**Finding the pressure that gives Re (hcp) a chosen transverse speed of sound**

We searched for the pressure that gave Re (hcp) a transverse speed of sound of 2.510 km/s, within 0.006 km/s. The calculations used PET-OMAD-S in UPET 0.3.1. Runs were possible only at 0, 2, 4 and 8 GPa.

The search began at 0 GPa, which gave 2.485 km/s. The first run sat at the edge of the available settings, and its value came out too low. That left one side to search. 4 GPa came next and gave 2.530 km/s. Fitting a straight line to the last two points gave about 2.2 GPa. At 2 GPa, the nearest available setting, the value was 2.506 km/s. This was within the tolerance. The search stopped.